**Looking through crystals that contain fluorine for a set density**

The task is to find, among 9 crystals that contain fluorine, one with a density of 4.366 g/cm³, give or take 0.100 g/cm³. Each candidate is calculated in turn with r2SCAN+rVV10 in the unnamed plane-wave code. We already know the mean atomic mass of all candidates. Here it is:

<table>
<tr><th>candidate</th><th>structure</th><th>mean atomic mass (u)</th></tr>
<tr><td>PTeH2C8F3</td><td>P-1</td><td>20.91</td></tr>
<tr><td>In2FeF4</td><td>I4/mmm</td><td>51.64</td></tr>
<tr><td>MnSb2F12</td><td>P-1</td><td>35.10</td></tr>
<tr><td>Ge2SnPbF8</td><td>P1</td><td>51.93</td></tr>
<tr><td>Ba4Cl5F3</td><td>Pm</td><td>65.30</td></tr>
<tr><td>CaF2</td><td>fluorite</td><td>26.02</td></tr>
<tr><td>InOF</td><td>Fddd</td><td>49.94</td></tr>
<tr><td>HfCoF6</td><td>Fm-3m</td><td>43.93</td></tr>
<tr><td>SrGeF6</td><td>Fm-3m</td><td>34.28</td></tr>
</table>

Past calculations on crystals that contain fluorine point to a trend. A higher mean atomic mass mostly comes with a higher density. This guides the choice of candidates.

The first candidate is Ge2SnPbF8. Its density comes out at 5.527 g/cm³. That is too high, so the next candidate should have a lower mean atomic mass. The choice is MnSb2F12, whose mean atomic mass is 35.10 u. It gives 4.395 g/cm³. It lies within the tolerance, so this is the crystal that was sought. The search took two runs.